**Candidates from crystals that contain ruthenium with a target density of states near the Fermi level**

Which of 11 crystals that contain ruthenium has a density of states near the Fermi level of 0.61 states/eV per atom, within 0.04 states/eV per atom? The density of states near the Fermi level is calculated for one candidate at a time with BLYP in SIESTA. Before these calculations, all structures were relaxed with PBE. The mean atomic mass of each candidate is already known and is listed below.

```
candidate   structure  mean atomic mass (u)
NbRuN2           P3m1                  55.5
CoRuMo2Si2       Pmmm                  68.0
Co2NiRuSi4       R-3m                  48.7
GaRu3        P6_3/mmc                  93.2
AlRuN          P4/nmm                  47.4
Sr2RuSnO6        I4/m                  49.1
Zr3Ru2WSi3       Amm2                  82.7
Co2PtRuSi4       R-3m                  65.8
Co2PdRuGe2      P-6m2                  78.4
PtRu2            Immm                 132.4
NiRu           P4/mmm                  79.9
```

Trend from earlier results, limited to crystals that contain ruthenium: higher mean atomic mass, mostly higher density of states near the Fermi level. Candidates are picked accordingly. Starting with Co2PtRuSi4 gives a density of states near the Fermi level of 0.47 states/eV per atom. This is too low, so the next candidate has a higher mean atomic mass: NiRu, with 79.9 u. It gives 1.42 states/eV per atom. A straight line through the last two results puts the target at a mean atomic mass of about 67.9 u. Of the remaining candidates, CoRuMo2Si2 comes nearest, with 68.0 u. It gives 0.67 states/eV per atom. The search stops here with no match. For the mean atomic mass, the results so far and the search rule give a range of 65.8 u to 68.0 u, which contains no untried candidate. In total, three runs were made, and the closest was CoRuMo2Si2 with 0.67 states/eV per atom.